Finding the biaxial strain in the (0001) plane that gives TaW2MoS8 (P-6m2) a target volume per atom

At what biaxial strain in the (0001) plane does TaW2MoS8 (P-6m2) reach a volume per atom of 17.977 Å³, within 0.030 Å³? I worked it out with PBE+D3(BJ) calculations in GPAW. For this I'm restricted to runs at -1, -0.5, 0, +0.5 and +1 %.

First I tried 0 %. That gives 17.689 Å³. The result so far is too low, and stretching a crystal usually gives it more volume. That points to +1 %, and the run there gave 17.994 Å³. That falls inside the tolerance, and the search took two runs in total. For exactly 17.977 Å³, interpolation between the runs gives about +0.944 %.